Tuning the density of PdPt3Si3Ge (Pm) by strain along [010] under uniaxial stress

Which strain along [010] under uniaxial stress gives PdPt3Si3Ge (Pm) a density of 11.498 g/cm³, within 0.005 g/cm³? Runs with r2SCAN in VASP settle it. Only -1, 0, +1 and +2 % are available as settings for the runs.

The first run, at 0 %, gives 11.467 g/cm³. The value so far is too low. Since stretching a crystal usually lowers its density, the next setting is −1 %, which gives 11.501 g/cm³. That meets the target 11.498 g/cm³ within the tolerance. Search complete after two runs. For exactly 11.498 g/cm³, interpolation between the runs suggests about −0.91 %.